Which of 12 crystals of two elements has an elastic constant C11 of 310 GPa, within 10 GPa? The elastic constant C11 is calculated for one candidate at a time, with CHGNet 0.3.0 in the chgnet package.

We start from earlier calculations. They give the following volume per atom for the candidates.

```
candidate    structure  volume per atom (Å³)
TaN            WC type                 10.92
InN           wurtzite                 16.09
MoO3            P4/nmm                 14.98
Si3N4           P6_3/m                 10.65
Au3Pd            P-6m2                 17.43
CdS        zinc blende                 26.20
FeCo         CsCl type                 11.39
TaN          rock salt                 10.84
GaFe3       Cu3Au type                 11.99
LaPb3       Cu3Au type                 30.90
VFe          CsCl type                 12.02
Si2C              P3m1                 12.63
```

Among crystals of two elements, a larger volume per atom mostly goes with a lower elastic constant C11. Earlier results show this. We use it to pick the next candidate. The search begins with GaFe3. It gives 87 GPa. Below target, so the search turns to a smaller volume per atom. Si3N4 has 10.65 Å³ and gives 315 GPa. Close enough. This is the crystal with a result near 310 GPa, and no more candidates are needed.